What strain along [111] under uniaxial stress brings the transverse strain of KH (rock salt) to 0.46 %? We accept anything within 0.05 % and find it with PBEsol calculations in Quantum ESPRESSO. The list of possible settings is short: -2, -1, +1 and +2 %. Nothing outside that list can be run.

We begin at +1 %, which gives −0.23 %. The value so far is too low. We know that a crystal that is stretched in one direction usually shrinks across it, so the next setting should be on the side this points to. That is −2 %, and it gives 0.49 %. Close enough, so no further runs are needed. For the record, an interpolation between runs puts exactly 0.46 % at roughly −1.88 %.